# Finding the biaxial strain in the (0001) plane that gives Al3B3SbP2N3 (P31m) the wanted band gap

For Al3B3SbP2N3 (P31m), I look for the biaxial strain in the (0001) plane that brings the band gap to 0.474 eV, with a tolerance of 0.005 eV. Each run is a PBEsol calculation in VASP 6.6.1. I can only run the calculation at the following settings: -0.75, 0, +0.75 and +1.5 %.

I start with a run at 0 % and obtain 0.508 eV. The value is too high. With only one run I cannot tell in which direction to move, so I try +0.75 % next and obtain 0.474 eV. That meets the tolerance, and the search is complete.